A longitudinal speed of sound of 8.395 km/s, within 0.200 km/s, is to be found among 8 crystals of space group P2_1/c. Calculations with PBEsol in Quantum ESPRESSO are carried out for one candidate at a time.

From earlier calculations, the mean nearest-neighbour distance is known for each of the candidates. The table below gives these values.

| candidate | mean nearest-neighbour distance (Å) |
|---|---|
| Ag2Te | 2.828 |
| RuP4 | 2.212 |
| ZrO2 | 2.083 |
| HfSe2 | 2.654 |
| HfO2 | 2.073 |
| NbAlO4 | 1.919 |
| TiO2 | 1.911 |
| ZrSnO4 | 2.071 |

Among crystals of space group P2_1/c, earlier results indicate that the longitudinal speed of sound is mostly lower where the mean nearest-neighbour distance is larger. The candidates are selected with this in mind. The search begins with ZrSnO4, and its longitudinal speed of sound is found to be 7.323 km/s. This result is too low, so a crystal with a smaller mean nearest-neighbour distance is taken next: TiO2, with a mean nearest-neighbour distance of 1.911 Å. It gives 8.509 km/s. The target is met by TiO2, for which 8.509 km/s is obtained. In all, two runs were required.